The task is to find the biaxial strain in the (11-20) plane that brings the minimum direct gap of Zn3SeS2 (P3m1) to 1.130 eV, within 0.020 eV. Each run uses PBE in Quantum ESPRESSO 7.5. Only the settings -2.4, -1.2, 0, +1.2 and +2.4 % are available for this search.

At 0 %, the first calculation gives 1.431 eV. The result lies above the target. A second run at -1.2 % shows the direction and gives 1.456 eV. Reversing direction, the search tries +1.2 %, which yields 1.281 eV. The last two runs, joined by a straight line, point to about +3.3 %. The search takes +2.4 %, the nearest available, and obtains 1.124 eV. With this result inside the tolerance, the search concludes after four runs.